# RbC8 (Fddd): control of the volume per atom by variation of the pressure

The question addressed here is which pressure yields a volume per atom of 11.150 Å³ for RbC8 (Fddd), within 0.100 Å³. It is answered by r2SCAN calculations in VASP. Only the settings 0, 4, 8 and 16 GPa could be sampled in the runs.

Starting at 0 GPa, the calculation yields 13.331 Å³. It is known that pressure lowers the volume per atom. With the value so far too high, 4 GPa was therefore calculated next, giving 12.483 Å³. A linear estimate from the last two runs places the target at about 10.3 GPa. The calculation is therefore performed at 8 GPa, the closest available setting, and yields 11.916 Å³. The straight line through the two latest values crosses the target at roughly 13.4 GPa. Accordingly, 16 GPa is chosen as the nearest available setting, and 11.115 Å³ is obtained. The target value, 11.150 Å³, is thus reached within the tolerance, and the search was stopped.